We search 14 crystals with the rock-salt structure for a mean nearest-neighbour distance of 2.75 Å, allowing 0.03 Å. The mean nearest-neighbour distance of each candidate is computed separately with MS2 in GPAW.

The mean atomic masses of the candidates, known in advance, are:

| candidate | mean atomic mass (u) |
|---|---|
| PdTe | 117.01 |
| TaP | 105.96 |
| YP | 59.94 |
| HfC | 95.25 |
| KI | 83.00 |
| HgSe | 139.78 |
| NbN | 53.46 |
| TiC | 29.94 |
| ZnO | 40.69 |
| CaO | 28.04 |
| ZrO | 53.61 |
| LuN | 94.49 |
| ZrC | 51.62 |
| ZrN | 52.62 |

In earlier results for crystals with the rock-salt structure, the mean atomic mass and the mean nearest-neighbour distance mostly rose together, with a higher mean atomic mass matching a larger mean nearest-neighbour distance. This informs which candidate comes next. The calculation for HfC, the first candidate, yields a mean nearest-neighbour distance of 2.31 Å. The value is short of the target, so we pick HgSe, whose mean atomic mass is higher at 139.78 u. The calculation gives 2.85 Å. To bring the value down, the next candidate has a lower mean atomic mass. This is PdTe at 117.01 u, giving 2.75 Å. This is within the tolerance, so this crystal is the one sought.